Goal: a band gap of 1.25 eV, within 0.20 eV. Candidates: 13 films with (110) faces that contain oxygen. Method: PBE in VASP 6.6.1, one candidate per run. From earlier calculations, the mean nearest-neighbour distance of each candidate is known:

```
candidate      crystal structure                     film  mean nearest-neighbour distance (Å)
HfSiO4(110)             I4_1/amd                    4.7 Å                                 1.74
In2Ge2O7(110)               C2/m                    5.3 Å                                 1.84
SiO2(110)                    I-4                   18.8 Å                                 1.61
Si2N2O(110)               Cmc2_1                   18.9 Å                                 1.67
LiTiO2(110)               P4/mmm                    6.3 Å                                 1.99
LiCoO2(110)               P4/mmm                    8.3 Å                                 1.89
MgO(110)             zinc blende                    4.9 Å                                 1.92
MgCdO2(110)               P4/mmm                    6.9 Å                                 2.19
CaO(110)               rock salt                    5.1 Å                                 2.35
Zn3SO2(110)               Cmc2_1                   10.4 Å                                 2.03
ZnBeO2(110)                I-42d                    7.6 Å                                 1.69
LaNO4(110)              I4_1/amd                    5.0 Å                                 1.56
MgZn2O3(110)                   –  10 Å, Mg at the surface                                 1.95
```

We use a trend from earlier results. In films with (110) faces that contain oxygen, the band gap is mostly smaller when the mean nearest-neighbour distance is larger.

We calculate LiTiO2(110) first. It gives 0.00 eV. Too low. We move to a smaller mean nearest-neighbour distance and pick HfSiO4(110), whose mean nearest-neighbour distance is 1.74 Å. This gives 3.95 eV. From a straight line through the two most recent points, a mean nearest-neighbour distance of about 1.91 Å is expected to meet the target. Among those left, MgO(110) (1.92 Å) is nearest, and its result is 2.43 eV. Since the result is too high, we choose a crystal with a larger mean nearest-neighbour distance. This is MgZn2O3(110), at 1.95 Å. Its result is 1.41 eV. That matches the target. The search stops here.